Which biaxial strain in the (001) plane gives the target mean nearest-neighbour distance in SrCaTiPbO6 (I-4)

At which biaxial strain in the (001) plane does the mean nearest-neighbour distance of SrCaTiPbO6 (I-4) reach 2.1062 Å, to within 0.0006 Å? Calculations with MACE-MPA-0 in MACE answer this. Runs are possible only at -2.25, -1.5, -0.75 and 0 %.

At 0 %, the first calculation gives 2.1088 Å. -1.5 % is tried next because the value so far is too high and stretching a crystal usually moves its atoms apart. The result is 2.1009 Å. A straight line through the two latest points meets the target at roughly -0.49 %. Next is -0.75 %, the nearest available, giving 2.1062 Å. That meets the target of 2.1062 Å within the tolerance, so no further runs are needed.